I look among 16 crystals that contain nickel for one with a transverse speed of sound of 2.0 km/s, to within 0.1 km/s. Each candidate is calculated in turn with MACE-MPA-0 in MACE 0.3.16.

The mean atomic mass is already known for every candidate:

```
candidate            mean atomic mass (u)
HfNbNi6 (P-6m2)                        78
Co3Ni3Pd2 (Pm)                         71
MnFeNiPt (P4/mmm)                      91
Fe2Co2Ni7Cu (P-4m2)                    59
CrNi6Mo (Pmm2)                         63
La2AlNiO6 (C2/m)                       46
MnAlFeNi (F-43m)                       49
Fe2CoNi (Pmm2)                         57
CoNi2Cu2 (R3m)                         61
CeNi4Pb (Cmmm)                         97
In2NiAg (P2/m)                         99
TiFeCoNi (Pmm2)                        55
Ti2AlNiCu12 (Fmm2)                     59
CoNi3Ag4 (R3m)                         83
ZnNiSe2 (R-3m)                         71
Al5Ni (P4/mmm)                         32
```

For crystals that contain nickel, earlier results suggest that the transverse speed of sound is mostly lower where the mean atomic mass is higher. I pick candidates on that basis.

I start with Al5Ni: 3.1 km/s. Too high. I switch to a higher mean atomic mass, choosing HfNbNi6 at 78 u: 2.9 km/s. Too high, so next a crystal with a higher mean atomic mass: In2NiAg, at 99 u. It gives 1.9 km/s. This is the crystal sought. Search finished after three runs.